## The pressure at which CdHgAsCl (P3m1) reaches a target lattice parameter c

We determine the pressure for which the lattice parameter c of CdHgAsCl (P3m1) equals 7.0406 Å within 0.0080 Å, and we do so by running PBE calculations in GPAW. Our runs are limited to the settings 0, 0.5, 1 and 1.5 GPa.

At 0 GPa, our first run yields 7.0983 Å.

So far the result is too high. We know that pressure usually shortens the lattice parameters. This points to 1 GPa, which yields 6.9940 Å.

The last two runs suggest, by a straight line, that the target lies at about 0.55 GPa. We therefore run at 0.5 GPa, the closest available choice, and get 7.0450 Å.

The result falls within the tolerance, so no further run is needed.